We look for a crystal with a minimum direct gap of 4.48 eV, within 0.10 eV. There are 10 crystals that contain aluminium to choose from. Each candidate is calculated on its own, with PBE0 in VASP 6.6.1. The crystal structures were relaxed beforehand with another method, r2SCAN. Each candidate has a known mean atomic mass. You find it in the following table.

| candidate | structure | mean atomic mass (u) |
|---|---|---|
| Al5As3P2 | Imm2 | 42.16 |
| AlAgS2 | P6_3/mmc | 49.74 |
| GaAlN2 | Pca2_1 | 31.18 |
| Al2In3As3P2 | R3m | 68.51 |
| Al3InN4 | Cm | 31.47 |
| AlBAsN | R3m | 31.68 |
| YScAlN3 | Amm2 | 33.81 |
| InAlN2 | Pca2_1 | 42.45 |
| AlB2SbP2 | P3m1 | 38.72 |
| Mg3Zn3Al4N8 | C2 | 27.17 |

For crystals that contain aluminium, earlier results show that a higher mean atomic mass mostly goes with a smaller minimum direct gap. We use this to pick the next candidate.

The first candidate is GaAlN2. The calculation gives 5.10 eV. Too high. We move to a higher mean atomic mass and choose AlB2SbP2, whose mean atomic mass is 38.72 u. The result is 1.97 eV. The linear estimate for the mean atomic mass is about 32.67 u. No crystal left matches it exactly. AlBAsN comes closest with 31.68 u and gives 2.19 eV. Too low. We move to a lower mean atomic mass and choose Al3InN4, whose mean atomic mass is 31.47 u. The result is 4.43 eV. This matches the target of 4.48 eV. The search ends here.